The task is to find the pressure at which ScAlO3 (C2/c) has a band gap of 4.602 eV, within 0.004 eV. For this, calculations are made with r2SCAN in the unnamed code. For this question, the settings at which runs can be carried out are 0, 4, 8 and 12 GPa, and no others.

The first run is made at 0 GPa, and a value of 4.522 eV is obtained. The first run was made at an end of the range, and the value obtained was too low. Only the settings on one side therefore remain, so 4 GPa is tried next. It gives 4.550 eV. If a straight line is drawn through the last two results, the target is reached at about 11.4 GPa. The run is made at the nearest available setting, 12 GPa, and gives 4.604 eV. The target is therefore met within the tolerance, and the search ends here after three runs.